Finding the pressure that gives CsF (rock salt) the wanted density

The task is to find out at which pressure the density of CsF (rock salt) equals 5.3 g/cm³, within 0.1 g/cm³, using calculations with PET-MAD-S 1.6+D3(BJ) in UPET. For this question, the runs are limited to 0, 2, 4 and 6 GPa. Other settings cannot be computed here.

Our first run is at 0 GPa. It gives 4.7 g/cm³. The current result is too low. We can use what we know, namely that pressure raises the density, to pick 2 GPa as the next setting. It gives 5.0 g/cm³. A linear estimate based on the last two runs points to about 4.0 GPa. At 4 GPa, the nearest available setting, the result is 5.3 g/cm³. So the answer is 4 GPa, where the value is 5.3 g/cm³. That took three runs in all.